**Worked exercise: screening crystals of space group Cm that contain phosphorus for a given density**

We searched among 12 crystals of space group Cm that contain phosphorus for one with a density of 5.138 g/cm³, within 0.080 g/cm³, calculating the density of one candidate at a time with r2SCAN in VASP. The mean atomic mass of each candidate was already known and was listed in the table below.

```
candidate,mean atomic mass (u)
In5Sb2P3,91.1
Ga3InSbP3,67.3
AlGa4AsP4,50.5
Al6PN5,21.9
AlGa3In2P6,54.3
GaIn5As3P3,80.1
AlGa2InP4,50.6
Ga4P3F3,42.9
Ca2As5P,60.7
AlIn3P4,61.9
Ga2In2SbP3,73.0
AlB3PN3,16.6
```

Among crystals of space group Cm that contain phosphorus, earlier results showed that the density was mostly higher where the mean atomic mass was higher. The search followed this trend. The first candidate was Ga3InSbP3, whose density came out as 4.750 g/cm³. The last value fell short of the target, so GaIn5As3P3, with its higher mean atomic mass of 80.1 u, was calculated next, giving 5.101 g/cm³. With 5.101 g/cm³, GaIn5As3P3 met the target of 5.138 g/cm³, after two runs.